This section looks for a maximum zone-centre phonon frequency without LO shift of 777.95 cm⁻¹, to within 20.00 cm⁻¹, among 9 crystals that contain zirconium. The maximum zone-centre phonon frequency without LO shift of each candidate is computed separately with MACE-MPA-0 in MACE 0.3.16.

The mean atomic mass of each candidate is already known and is listed below.

| candidate | structure | mean atomic mass (u) |
|---|---|---|
| Zr2TaAlW4 | P4/mmm | 141 |
| Zr2Fe2AsI | R3m | 83 |
| BaSrZr2O6 | R3m | 50 |
| Zr2VRu3Si3 | Amm2 | 69 |
| ZrHfZn | I4mm | 112 |
| LiZr2AsO6 | P4/mmm | 36 |
| ZrCo5RuGe6 | Cmm2 | 71 |
| Lu2ZrCoO6 | Fm-3m | 60 |
| ZrTaB2 | P4/mmm | 73 |

The choice is guided by earlier results for crystals that contain zirconium, in which a higher mean atomic mass mostly coincides with a lower maximum zone-centre phonon frequency without LO shift.

For the first candidate, ZrHfZn, the maximum zone-centre phonon frequency without LO shift comes out as 170.29 cm⁻¹. The result falls short of the target. The next candidate therefore has a lower mean atomic mass: LiZr2AsO6 (36 u), which gives 774.63 cm⁻¹. This crystal satisfies the tolerance and is the one looked for, and the search concludes after two runs.